**Which of the films that contain lead has the wanted surface energy**

Which of these 8 films that contain lead comes to a surface energy of 0.20 J/m², within 0.01 J/m²? Each is calculated in turn with SevenNet-l3i5 using SevenNet 0.13.0. Previous calculations supply the following values of mean nearest-neighbour distance:

| candidate | crystal structure | film | mean nearest-neighbour distance (Å) |
|---|---|---|---|
| Pb2ClOF(110) | Cmme | 5.3 Å | 2.34 |
| Pb3O4(100) | Pbam | 10.2 Å | 2.25 |
| ZnPbPF(100) | P4/nmm | 7.9 Å | 2.34 |
| BaAu2PbO4(010) | C2/m | 5.7 Å | 2.11 |
| PbSe(001) | rock salt | 15.5 Å | 2.99 |
| SnPbTe2(110) | P4/mmm | 6.4 Å | 3.00 |
| PbS(110) | rock salt | 6.3 Å | 2.90 |
| RhPb2(101) | I4/mcm | 6.7 Å | 2.75 |

The choice of candidate follows a pattern seen earlier for films that contain lead. Where the mean nearest-neighbour distance is larger, the surface energy is mostly lower. Starting with PbS(110), we obtain a surface energy of 0.53 J/m². The result is above the target. We turn to SnPbTe2(110), whose mean nearest-neighbour distance is larger at 3.00 Å, and obtain 0.11 J/m². A straight line through the last two results puts the target at a mean nearest-neighbour distance of about 2.98 Å. Of the remaining candidates, PbSe(001) comes nearest, with 2.99 Å, and it gives 0.18 J/m². No crystal meeting the condition was found in three runs. Taken together with the guiding rule, the results narrow the wanted mean nearest-neighbour distance to the interval between 2.90 Å and 2.99 Å. The untried candidates all lie outside it, so the search ends. The closest value obtained was 0.18 J/m², for PbSe(001).